Which of 11 crystals that contain niobium has a bulk modulus of 169.72 GPa, within 5.00 GPa? We calculate the bulk modulus with PET-MAD-S 1.6 in UPET 0.3.1, one candidate at a time. From earlier calculations, the candidates have the following formation energies:

| candidate | structure | formation energy (eV/atom) |
|---|---|---|
| NbMo3N4 | P-3m1 | -0.6728 |
| Hf2NbMoN4 | P-6m2 | -1.3591 |
| TiTa2Nb3N6 | Cm | -1.2877 |
| NbGaS4 | R-3m | -0.5190 |
| TiNbSi4 | F222 | -0.5426 |
| Ta5NbN6 | Cm | -1.2990 |
| NbV2Si6 | C2/m | -0.3857 |
| Ta3Nb3CN2 | P3 | -0.9382 |
| Ti2TaNbRu4 | Pmmm | -0.5931 |
| Ti2TaNbSi4 | Pmm2 | -0.4097 |
| NbW3 | Fm-3m | -0.0403 |

Among crystals that contain niobium, earlier results show that a higher formation energy mostly goes with a lower bulk modulus. This guides the choice.

1. The first calculation treats NbGaS4 and yields 82.44 GPa.
2. The result falls short of the target. We move to a lower formation energy and pick Ta3Nb3CN2 (-0.9382 eV/atom), which gives 227.24 GPa.
3. From a straight line through the last two points, the target falls at a formation energy of about -0.7717 eV/atom. We take NbMo3N4 (-0.6728 eV/atom), the nearest one left, and get 296.60 GPa.
4. The result for NbMo3N4 moves away from the target, against the rule of thumb, so the formation energy does not decide everything. Since the value is too high, we choose TiNbSi4, whose formation energy is higher at -0.5426 eV/atom. Its result is 147.33 GPa.
5. By a straight line through the last two results, the target lies near a formation energy of -0.5621 eV/atom. Closest among those left is Ti2TaNbRu4 with -0.5931 eV/atom, and it gives 164.81 GPa.

This crystal meets the target of 169.72 GPa. The search ends after five runs.